Crystals of space group P6_3/mmc that contain molybdenum: selection by formation energy

The aim is to find, among 9 crystals of space group P6_3/mmc that contain molybdenum, one with a formation energy of −0.2395 eV/atom to within 0.0200 eV/atom. Candidates are calculated one after another using PBE in GPAW. The following table lists the volume per atom of each candidate, known from earlier calculations.

| candidate | volume per atom (Å³) |
|---|---|
| MoB2 | 9.18 |
| GaMo2 | 15.41 |
| Ni2Mo | 12.26 |
| HfMo2N3 | 10.66 |
| Rh3Mo | 14.35 |
| WMoN2 | 10.14 |
| GaMo2C | 13.40 |
| Mn2Mo | 12.40 |
| MoN | 10.05 |

Among crystals of space group P6_3/mmc that contain molybdenum, a larger volume per atom has mostly gone with a higher formation energy in earlier results. The choice of candidate follows this.

For the first candidate, HfMo2N3, the formation energy comes out as −0.6644 eV/atom.

This is too low, so a crystal with a larger volume per atom comes next: Rh3Mo, whose volume per atom is 14.35 Å³. It gives −0.2518 eV/atom.

With this value inside the tolerance, the search is complete after two runs.